Goal: a mean nearest-neighbour distance of 2.925 Å (tolerance 0.005 Å) for ScAg (CsCl type), by adjusting the share of Sc replaced by Mg. Method: PET-MAD-S 1.6 in UPET. I can only run calculations at the following settings: 0, 25, 50, 75 and 100 %.

At 75 %, the first result was 2.894 Å. The value is below the target. To find the direction, I tried 100 %, which gave 2.858 Å.

From a straight line through the last two runs I expected the target near 53 %. The run at 50 %, the nearest setting, gave 2.928 Å. The result lies within the tolerance of the target, so no further runs are needed.